Which of 13 crystals that contain gallium has a mean nearest-neighbour distance of 2.4425 Å, within 0.0300 Å? The mean nearest-neighbour distance is calculated with LDA in VASP 6.6.1, one candidate at a time.

The mean atomic mass of the candidates, known in advance, is listed below.

```
candidate	mean atomic mass (u)
Sr2NbGaO6 (P4/mmm)	43.39
AlGa2InAs4 (Cm)	72.62
GaFe2As (P2_1)	64.08
Ga2In2SbAs3 (Amm2)	89.45
Ga2B3P3N2 (Cm)	29.28
GaIn7As8 (Pm)	92.05
GaIn3P4 (P-43m)	67.26
GaIn5As6 (Pm)	91.11
GaAgSO (R3m)	56.41
La2AlGaO6 (R-3)	47.05
Ga4Te3S3 (Immm)	75.79
TaGaO4 (P1)	52.44
Al2GaN3 (I4/mmm)	27.62
```

Among crystals that contain gallium, a higher mean atomic mass has mostly gone with a larger mean nearest-neighbour distance in earlier results, and the search uses this as a guide.

The search starts with Al2GaN3, which gives 2.0135 Å. Since the value lies below the target, GaFe2As is chosen next for its higher mean atomic mass of 64.08 u. It yields 2.3064 Å. The last two results, joined by a straight line, call for a mean atomic mass near 81.02 u. Among those left, Ga4Te3S3 (75.79 u) is closest. It gives 2.6034 Å. Drawing a straight line through the last two results gives a mean atomic mass of about 69.45 u. GaIn3P4, with 67.26 u, lies nearest and yields 2.4242 Å. GaIn3P4 meets the target with 2.4242 Å, after four runs.